**Search over pressure for a target mean nearest-neighbour distance in Nb2AsP (Pc)**

Using GPAW with PBE, we look for the pressure at which the mean nearest-neighbour distance of Nb2AsP (Pc) comes to 2.5592 Å, to within 0.0030 Å. Sampling is restricted to 0, 3, 6 and 12 GPa, with nothing in between.

At 0 GPa, the first run gives 2.5672 Å. So far the result is too high. Because pressure usually brings the atoms closer together, the search turns to 6 GPa. The run there gives 2.5408 Å. From the last two results, a straight line suggests roughly 1.8 GPa. The nearest choice is 3 GPa, which gives 2.5535 Å. Neither 0 GPa nor 3 GPa hits the target of 2.5592 Å within the tolerance, although the two neighbouring settings bracket it. With 2.5535 Å, 3 GPa comes closest. On a straight line between their results, the target falls at about 1.8 GPa.